## Searching among films with (110) faces for a given ionisation energy

One of 14 films with (110) faces is wanted whose ionisation energy is 5.625 eV within 0.200 eV. The ionisation energy comes from HSE06@PBE runs in GPAW, one crystal per run. All crystal structures had been relaxed with r2SCAN before these calculations.

Earlier calculations give the following band gaps for the candidates.

```
candidate      crystal structure    film  band gap (eV)
Cs2SnCl6(110)              Fm-3m   3.7 Å          4.519
SrCl2(110)              fluorite  17.1 Å          5.854
Pb7SeS6(110)                C2/m   8.3 Å          1.767
CdSe(110)            zinc blende  10.9 Å          1.951
NbN(110)                  I4_1md  17.5 Å          0.766
Li2Se(110)          antifluorite   8.5 Å          3.983
SnSiO4(110)               C222_1  10.2 Å          4.339
Pb2SeS(110)               P4/mmm  12.0 Å          1.714
CaBrCl(110)                 P2/m  14.2 Å          5.892
AlPO4(110)                C222_1   5.1 Å          7.702
TaAlO4(110)               I4_1md   9.2 Å          5.002
GaP(110)             zinc blende  13.6 Å          1.643
K2SiF6(110)                Fm-3m   5.7 Å          8.901
LiGaSe2(110)               I-42d   8.3 Å          3.358
```

Earlier results for films with (110) faces show that those with a larger band gap mostly have a higher ionisation energy. This guides the choice of candidates.

Starting with AlPO4(110), the ionisation energy comes out at 9.773 eV.

The result is above the target. We move to a smaller band gap and take LiGaSe2(110) (3.358 eV), which gives 6.678 eV.

A straight line through the last two results gives a target band gap of about 1.880 eV. CdSe(110), at 1.951 eV, is the closest one left and yields 6.224 eV.

Since that is too high, GaP(110), with a smaller band gap of 1.643 eV, is next. Result: 5.741 eV.

This crystal matches the target value 5.625 eV, so the search stops after four runs.